**Finding the pressure that gives Al6CuRu2 (C2/m) the wanted lattice parameter a**

To find out at which pressure the lattice parameter a of Al6CuRu2 (C2/m) equals 8.869 Å within 0.007 Å, a series of r2SCAN runs was made in VASP. The available runs cover 0, 2.5, 5 and 10 GPa, and nothing in between or beyond.

The search begins at 0 GPa, with a result of 8.950 Å. So far the result is too high. We know that pressure usually shortens the lattice parameters, so the search moves to 2.5 GPa. That run gives 8.910 Å.

A linear estimate from the last two runs points to about 5.1 GPa. We use 5 GPa, the closest setting available, and get 8.874 Å. It is within the tolerance, so the search is done after three runs.

Here are all the runs described above, in the order they were made.

| pressure (GPa) | a (Å) |
|---|---|
| 0 | 8.950 |
| 2.5 | 8.910 |
| 5 | 8.874 |